To establish the biaxial strain in the (110) plane that gives La3In (Cu3Au type) a strain normal to the plane of −0.5 %, within 0.1 %, a series of MACE-MPA-0 calculations is run in MACE 0.3.16. Calculations are available only at -2, -1, +1 and +2 %.

Starting at −2 %, the calculation gives 1.3 %. Because a crystal that is stretched in a plane usually gets thinner across it, a value that is too high points to −1 % as the next setting. This run gives 0.6 %. The last two results, joined by a straight line, point to about +0.6 %. The nearest available setting is used, at +1 %, and gives −0.6 %. The result meets the target of −0.5 % within the tolerance, so the search stops after three runs.

A complete list of the runs, in the order in which they were made, is given in the table below.

```json
[
  {"strain (%)": -2, "normal strain (%)": 1.3},
  {"strain (%)": -1, "normal strain (%)": 0.6},
  {"strain (%)": 1, "normal strain (%)": -0.6}
]
```